# Biaxial strain in its plane needed for a given mean nearest-neighbour distance in PtSe2 (single layer)

At what biaxial strain in its plane does the mean nearest-neighbour distance of PtSe2 (single layer) come to 2.512 Å, within a tolerance of 0.002 Å? Calculations with PET-MAD-S 1.6 in UPET are used to find out. For this question the available runs cover -1.5, 0, +1.5 and +3 % only.

Starting at +1.5 %, the calculation gives 2.533 Å.

The value so far is too high, and since stretching a crystal usually moves its atoms apart, the next setting to try is -1.5 %, which gives 2.511 Å.

This meets the target of 2.512 Å within the tolerance, and the search is complete.